## Te (P3_121): matching a target pressure by adjusting the uniaxial strain along x

The question here is at which uniaxial strain along x the pressure of Te (P3_121) reaches 1.07 GPa, within 0.08 GPa. We answer it with r2SCAN calculations in the unnamed plane-wave code. Runs can be done at -5.39, -0.35, +1.08 and +4.48 %, but not at any setting in between or beyond.

A first calculation at +4.48 % yields -0.49 GPa. Physics helps here: stretching a crystal lowers the pressure in it. As the current value is too low, we move to -0.35 %. The result is 0.05 GPa. The direction was right, but the step fell short. Continuing to -5.39 % gives 1.07 GPa. That meets the target of 1.07 GPa. The search is complete after three runs.